The biaxial strain in the (0001) plane at which the density of Na2TaNbO6 (R3) equals 5.497 g/cm³, to within 0.020 g/cm³, is found by calculations in SevenNet 0.13.0 with SevenNet-0+D3(BJ). The calculations are restricted to the settings -3, -1.5, 0, +1.5 and +3 %.

The first run, at −1.5 %, gives 5.814 g/cm³. With the value too high, the next setting is chosen on the side indicated by physics: stretching a crystal usually lowers its density. This gives 0 %, with the result 5.715 g/cm³. The linear estimate from the last two runs is about +3.3 %. The next run is at the nearest setting, +3 %, and gives 5.504 g/cm³. The tolerance is met, so no further run is needed.